## Locating the thickness of a film with (100) faces at which Si3GeC2 (I-4m2) attains a given density of states near the Fermi level

The aim of this series is to determine at which thickness of a film with (100) faces the density of states near the Fermi level of Si3GeC2 (I-4m2) reaches 0.133 states/eV per atom, within 0.008 states/eV per atom. Calculations with PBEsol in VASP 6.6.1 are used to answer this. Calculations can be carried out only at the following settings: 4.9, 6.5, 8.2 and 9.8 Å.

The initial run was made at 6.5 Å and produced 0.200 states/eV per atom. The value exceeds the target, but from one run it cannot be told which way to go. A second calculation at 4.9 Å was carried out for this reason and yielded 0.293 states/eV per atom. The last step went in the wrong direction, so the next run was made on the other side, at 8.2 Å. It gave 0.185 states/eV per atom. The last step went in the right direction but not far enough, so the next run was made further on, at 9.8 Å. It gave 0.131 states/eV per atom. This value agrees with the target of 0.133 states/eV per atom within the tolerance, and the search ends here.